This search determines the pressure that gives Li2TaNbO6 (R3) a change in volume per atom of −7.75 % within 0.30 %. Each run is a PET-OMat-S calculation in UPET. The available settings are limited to 2.5, 5, 7.5 and 10 GPa.

The search begins at 5 GPa, which gives −5.72 %. A second run at 2.5 GPa is needed to establish the direction, since the first value is too high. It gives −3.08 %. The linear estimate from the last two runs is about 6.9 GPa. The closest setting that can be run is 7.5 GPa, and it gives −7.92 %. With this result the target of −7.75 % is met within the tolerance, after three runs in total.

The following table gives every run described above, in chronological order.

```json
[
  {"pressure (GPa)": 5, "change in volume (%)": -5.72},
  {"pressure (GPa)": 2.5, "change in volume (%)": -3.08},
  {"pressure (GPa)": 7.5, "change in volume (%)": -7.92}
]
```